At which share of P replaced by As does the mean nearest-neighbour distance of Mg2GeSnP4 (I-4) come to 2.452 Å, within 0.005 Å? This is determined here by calculations with PBEsol, carried out in the unnamed code. Only the settings 0, 25, 50, 75 and 100 % were available for the runs.

Starting from 0 %, the first result is 2.406 Å. The opening run sat at one end of the available settings, and the value it produced was too low. The remaining candidates all lie on one side, so 50 % comes next. Its result is 2.438 Å. According to a straight line through the previous two runs, the target lies at about 72 %. At 75 %, the setting closest to this, the calculation gives 2.450 Å. This is within the tolerance of the target, so the search ends here.